# Finding a crystal with a target density of states near the Fermi level among crystals that contain rhodium

We search 12 crystals that contain rhodium for a density of states near the Fermi level of 0.13 states/eV per atom, allowing 0.02 states/eV per atom. The density of states near the Fermi level of each candidate is computed separately with rSCAN in GPAW. The table lists the mean nearest-neighbour distance for each candidate, taken from earlier calculations.

```
candidate             mean nearest-neighbour distance (Å)
Rh2P (antifluorite)                                 2.395
LiGa2Rh (Heusler)                                   2.602
Rh2Bi (antifluorite)                                2.676
NbRh (P4/mmm)                                       2.788
SrRhAs (P6_3/mmc)                                   2.725
LiAl2Rh (Heusler)                                   2.601
In2Rh (antifluorite)                                2.738
MnRh2Sn (Heusler)                                   2.714
AlRh (CsCl type)                                    2.586
Li2AlRh (F-43m)                                     2.587
RhSn2 (fluorite)                                    2.752
Li4RhH4 (I4/m)                                      1.809
```

The choice is guided by earlier results for crystals that contain rhodium: where the mean nearest-neighbour distance is larger, the density of states near the Fermi level is mostly higher as well.

1. The first result, for NbRh, is 0.80 states/eV per atom.
2. To bring the value down, the next candidate has a smaller mean nearest-neighbour distance. This is Li4RhH4 at 1.809 Å, giving 0.13 states/eV per atom.

The target is met by Li4RhH4, at 0.13 states/eV per atom.